### Finding a suitable formation energy among crystals that contain nitrogen

Here the question is which of 9 crystals that contain nitrogen reaches a formation energy of −0.2920 eV/atom, within 0.0600 eV/atom. The candidates are calculated with rev-vdW-DF2 in Quantum ESPRESSO 7.5, one at a time.

Each candidate's volume per atom has been calculated before, and the values are summarised below.

```
candidate   structure  volume per atom (Å³)
In2PN           P-3m1                16.971
Ga3B3Sb2N4       P3m1                14.834
B6AsN5          P-6m2                10.701
B4P3N            Imm2                14.431
B4PN3           P-6m2                10.748
AgBiNCl           R3m                19.605
AlB3N4           C2/m                10.044
ScBN2             R3m                 9.963
AlB5N6           Amm2                 9.893
```

Since earlier results for crystals that contain nitrogen show that a larger volume per atom mostly goes with a higher formation energy, we can use the volume per atom to guide the choice.

Our first choice is In2PN, and its formation energy turns out to be 0.3643 eV/atom. This is too high, so a crystal with a smaller volume per atom comes next: B4P3N, with 14.431 Å³. It gives −0.1727 eV/atom. This is above the target. A smaller volume per atom should help. B4PN3 has a volume per atom of 10.748 Å³, and its result is −0.3019 eV/atom. This matches the target within the tolerance, so this crystal is the one we were looking for.